The aim is to find, among 17 crystals that contain selenium, a crystal whose density is 6.8 g/cm³ to within 0.2 g/cm³. The density was computed with MACE-MPA-0 in MACE 0.3.16, one candidate at a time. For all candidates, the mean atomic mass is already known. The values are given in the following table.

| candidate | mean atomic mass (u) |
|---|---|
| Mg2SeS (Cm) | 40 |
| Mg6ZnCdSe8 (C2/m) | 60 |
| AgAuSeS (R3m) | 104 |
| HfSe2 (P4_2/nmc) | 112 |
| MgCdSe2 (R-3m) | 74 |
| NaLiSb2Se4 (Pmm2) | 74 |
| La2AlFeSe6 (Fm-3m) | 83 |
| Cu4Hg2GePbSe2S6 (Cm) | 80 |
| Ca4SeCI2 (C2/m) | 63 |
| Zn2TeSe (Amm2) | 84 |
| Zn6TeSe4S (P3m1) | 72 |
| Mn2Hg2SeS3 (R3m) | 86 |
| LaSe (rock salt) | 109 |
| Mg4Se3S (Pm-3m) | 46 |
| Pb4Te3Se (P4/mmm) | 161 |
| V2TeSe (C2/m) | 77 |
| Ni3Se2S (Cmcm) | 61 |

For crystals that contain selenium, earlier results indicate that the density is mostly higher where the mean atomic mass is higher. The choice of candidates follows this trend. A first calculation for Ca4SeCI2 gives 3.8 g/cm³. This is below the target, so we turned to HfSe2, whose mean atomic mass of 112 u is higher. Its result is 7.7 g/cm³. Fitting a straight line to the last two results gives a mean atomic mass of about 101 u for the target. The next candidate is AgAuSeS (104 u), the nearest one remaining, which gives 6.9 g/cm³. This crystal is the one we were looking for, and the search ends here.